**Selecting a crystal by volume per atom from among crystals that contain phosphorus**

Among 8 crystals that contain phosphorus, we look for one whose volume per atom lies within 0.40 Å³ of 16.00 Å³. The calculations use the chgnet package at the CHGNet 0.3.0 level, one candidate at a time.

Each candidate's mean atomic mass has already been determined and is shown in the following table.

| candidate | structure | mean atomic mass (u) |
|---|---|---|
| Ga2PN | P3m1 | 46 |
| ZnSnP2 | I-42d | 62 |
| AlIn3As3P | P3m1 | 78 |
| CaCoNiP2 | I-4m2 | 44 |
| Fe2BiP | P-6m2 | 88 |
| Al3PN2 | Cmc2_1 | 23 |
| YCd4PO4 | P4/mmm | 63 |
| Ga4InP5 | R3m | 55 |

In earlier results for crystals that contain phosphorus, crystals whose mean atomic mass is higher mostly have a volume per atom that is larger as well. This trend steers the search.

We begin with AlIn3As3P, which gives 27.04 Å³. Too high. The next choice is Al3PN2, whose mean atomic mass of 23 u is lower, and it yields 13.30 Å³. As the value falls short of the target, a crystal with a higher mean atomic mass is chosen next. This is Ga2PN, at 46 u, and the result is 16.21 Å³. This is the crystal the search was looking for, so it ends here.